A target Young's modulus among crystals that contain carbon

Target: a Young's modulus of 392 GPa, within 10 GPa. Candidates: 13 crystals that contain carbon. Each is calculated in turn with PET-OMat-S in UPET. Each candidate's formation energy is already known from earlier calculations, as listed below.

```
candidate	formation energy (eV/atom)
TaCr2CN2 (P3m1)	-0.50
Pd4C (Pm-3m)	0.22
V2CN (P-6m2)	-0.76
Al5Ga5C6N2 (P3m1)	-0.05
Zr2SiC3 (Cm)	0.21
Si2GeSnC2 (Imm2)	0.23
Zr2Hf3C5 (C2/m)	-0.97
Si6SnC7 (I-4m2)	-0.06
ZrHf5CN5 (Cm)	-1.70
ZnSiCS (R3m)	-0.16
ZrTiVC2 (R3m)	-0.58
Si9C (R3m)	0.18
Nb2W3C2N3 (Pm)	-0.57
```

The choice is guided by earlier results for crystals that contain carbon: where the formation energy is higher, the Young's modulus is mostly lower.

The first candidate is ZnSiCS, with a Young's modulus of 212 GPa. Too low. Next comes Zr2Hf3C5, with a lower formation energy of −0.97 eV/atom. Result: 394 GPa. The search ends at Zr2Hf3C5: 394 GPa, after two runs.